Finding a target ionisation energy among films with (110) faces

Goal: pick, from 11 films with (110) faces, a crystal with an ionisation energy of 2.655 eV within 0.200 eV. The ionisation energy comes from LDA runs in Quantum ESPRESSO 7.5, one candidate at a time. The structures are relaxed with PBE first and then used as they are.

The following table gives the band gap of the candidates, taken from earlier calculations.

| candidate | crystal structure | film | band gap (eV) |
|---|---|---|---|
| CsKI2(110) | – | 11 Å, K at the surface | 3.084 |
| LaH3(110) | Fm-3m | 9.8 Å | 0.561 |
| PbSe(110) | rock salt | 17.6 Å | 0.734 |
| AgGaS2(110) | I-42d | 8.2 Å | 1.455 |
| Sc2Si2O7(110) | C2/m | 5.1 Å | 3.477 |
| CdTe(110) | zinc blende | 11.7 Å | 1.079 |
| HfC(110) | zinc blende | 3.6 Å | 0.578 |
| SrH2(110) | fluorite | 10.4 Å | 1.061 |
| SiO2(110) | I-4 | 12.5 Å | 3.610 |
| MgO(110) | rock salt | 6.0 Å | 1.955 |
| NbNO(110) | I4_1md | 7.0 Å | 1.775 |

Earlier results show a trend within films with (110) faces. A larger band gap mostly comes with a higher ionisation energy, which points to the next candidate. The search begins with Sc2Si2O7(110). Its ionisation energy comes out at 7.235 eV. Above target. Next comes LaH3(110), with a smaller band gap (0.561 eV), and the result is 2.665 eV. This crystal meets the target of 2.655 eV, so the search ends after two runs.